## A crystal with a set change in volume per atom among point defects in crystals that contain oxygen

Target: a change in volume per atom of 4.5 %, within 0.2 %. Candidates: 13 point defects in crystals that contain oxygen. Method: PBEsol in the unnamed code, one candidate per run. Earlier calculations give the distance to the site's neighbours of each candidate:

<table>
<tr><th>candidate</th><th>crystal structure</th><th>defect</th><th>mean distance to neighbours (Å)</th></tr>
<tr><td>InGaZnO4</td><td>R3m</td><td>Ta-doped, cell of 28 atoms</td><td>2.026</td></tr>
<tr><td>Ba2CuO2F</td><td>R-3m</td><td>Ni-doped, cell of 42 atoms</td><td>1.750</td></tr>
<tr><td>SrSiO3</td><td>C2/c</td><td>B-doped, cell of 30 atoms</td><td>1.469</td></tr>
<tr><td>Ta2O5</td><td>Pmmn</td><td>5% As</td><td>2.401</td></tr>
<tr><td>ZnAl2O4</td><td>spinel</td><td>12.5% Se</td><td>2.148</td></tr>
<tr><td>NaAlO2</td><td>R-3m</td><td>Ge-doped, cell of 64 atoms</td><td>2.059</td></tr>
<tr><td>KLaHf2O6</td><td>I-42m</td><td>Sc-doped, cell of 40 atoms</td><td>2.056</td></tr>
<tr><td>Ga2O3</td><td>C2/m</td><td>Se-doped, cell of 40 atoms</td><td>2.081</td></tr>
<tr><td>TiSiO4</td><td>P2</td><td>Cl-doped, cell of 36 atoms</td><td>2.335</td></tr>
<tr><td>MgZn4CdO6</td><td>Cm</td><td>Cl-doped, cell of 24 atoms</td><td>2.421</td></tr>
<tr><td>Mg2VO3</td><td>Immm</td><td>N-doped, cell of 36 atoms</td><td>2.058</td></tr>
<tr><td>La2Si2O7</td><td>P2_1/m</td><td>Cl-doped, cell of 44 atoms</td><td>2.090</td></tr>
<tr><td>V2O5</td><td>Pmmn</td><td>Ge-doped, cell of 28 atoms</td><td>1.841</td></tr>
</table>

The choice draws on earlier results for point defects in crystals that contain oxygen: there, a larger distance to the site's neighbours usually comes with a larger change in volume per atom. For Ni-doped Ba2CuO2F, the first candidate, the change in volume per atom comes out as -0.2 %. Too low, so the search moves to a larger distance to the site's neighbours and takes Cl-doped TiSiO4 (2.335 Å), which yields 2.4 %. Below the target. Next is Cl-doped MgZn4CdO6, whose distance to the site's neighbours is larger at 2.421 Å, giving 5.7 %. A straight line through the last two results puts the target at a distance to the site's neighbours of about 2.390 Å. Of the remaining candidates, Ta2O5 with 5% As comes nearest, at 2.401 Å, and gives 4.4 %. After four runs, Ta2O5 with 5% As gives 4.4 %, meeting the target.